## Pressure as a handle on the density of TaNb2GeO8 (Pmm2)

The goal is to find the pressure at which the density for TaNb2GeO8 (Pmm2) comes to 7.400 g/cm³, within 0.020 g/cm³. I ran PET-MAD-S 1.6 calculations in UPET 0.3.1 at several settings. Runs are limited to 0, 2, 4 and 8 GPa, and no other settings are available.

First run: 8 GPa, giving 7.638 g/cm³. The value so far is too high. Since pressure raises the density, the next setting to try is 4 GPa, which gave 7.476 g/cm³. The linear estimate from the last two runs is about 2.1 GPa. I used the nearest available setting, 2 GPa, and got 7.389 g/cm³. That's within the tolerance, so the search is done.

All of the runs mentioned so far are collected here, oldest first:

```
pressure (GPa)  density (g/cm³)
8                         7.638
4                         7.476
2                         7.389
```